At which biaxial strain in the (001) plane does the volume per atom of RbBr (rock salt) reach 40.3 Å³, within 0.1 Å³? We answer this with PBE+D3(BJ) calculations in SIESTA 5.4.2. Only a fixed set of settings can be used. These are -1, 0, +1 and +2 %.

Our first calculation is at 0 %. It yields 41.0 Å³. With the value too high, and knowing that stretching a crystal usually gives it more volume, we choose −1 %. This run gives 40.3 Å³. It is within the tolerance. So two runs were enough to reach the target.